Among 13 crystals of three elements, which one has a mean nearest-neighbour distance of 2.406 Å, within 0.030 Å? PBEsol calculations in GPAW 26.7.0 are run for one candidate at a time.

The mean atomic mass of each candidate is already known:

| candidate | mean atomic mass (u) |
|---|---|
| SrMgSe2 (P4/mmm) | 67.5 |
| Mn3Co3Sn2 (P4mm) | 72.4 |
| Si5Ge2Sn (Amm2) | 50.5 |
| LiPt3B (P6/mmm) | 120.6 |
| Mg5Zn3O8 (I4/mmm) | 27.9 |
| TiSnO4 (Cmmm) | 38.4 |
| Ta2Nb3N5 (Cm) | 71.1 |
| GePb3Te4 (R3m) | 150.6 |
| ScNbSn4 (I422) | 102.1 |
| Al4NiCu (Cmmm) | 38.4 |
| Cd2HgSe3 (I-4m2) | 110.4 |
| In4CuAu (I422) | 120.0 |
| Na3YBr6 (Fm-3m) | 63.7 |

Among crystals of three elements, those with a higher mean atomic mass mostly have a larger mean nearest-neighbour distance. The search uses this.

First candidate: GePb3Te4, with 2.985 Å.

The result is above the target. ScNbSn4 has a lower mean atomic mass (102.1 u) and is tried next. It gives 2.909 Å.

Above the target. A lower mean atomic mass is needed, so TiSnO4 comes next, with 38.4 u. Its result is 1.981 Å.

A linear estimate from the last two results gives a mean atomic mass of about 67.6 u. The nearest candidate left is SrMgSe2 (67.5 u). Result: 2.952 Å.

A straight line through the last two results puts the target at a mean atomic mass of about 51.1 u. Of the candidates left, Si5Ge2Sn comes nearest, with 50.5 u. It gives 2.407 Å.

That matches 2.406 Å. Search done after five runs.